We wanted to find the biaxial strain in the (010) plane at which the in-plane stress of Co5Cu (P2/m) came to 6.13 GPa, within 1.00 GPa, and answered this with PBEsol calculations in VASP 6.6.1. Only -3, -1.5, +1.5 and +3 % were open to calculation, so the answer had to be chosen from among these values.

A first run was made at -3 %. It gave -13.84 GPa.
Given a value that was too low, and given that more stretching needs more tensile stress, the search moved to -1.5 %. The calculation returned -6.53 GPa.
According to a straight line through the two latest points, the target lay near +1.1 %. A run at +1.5 %, as close to this as possible, gave 5.89 GPa.
The value was within the tolerance of the target, which ended the search.